At which strain along [010] under uniaxial stress does the volume per atom of Hf3Nb4C3N4 (Cm) reach 11.124 Å³, within 0.006 Å³? Calculations with PBEsol in VASP 6.6.1 answer this. The available settings are -1, -0.5, 0, +0.5 and +1 %. Runs at other settings are not possible.

Starting at 0 %, the result is 11.150 Å³.
The value is too high, and stretching a crystal usually gives it more volume. The next setting is therefore −0.5 %, with a result of 11.125 Å³.
The result lies within the tolerance of the target, and the search stops after two runs.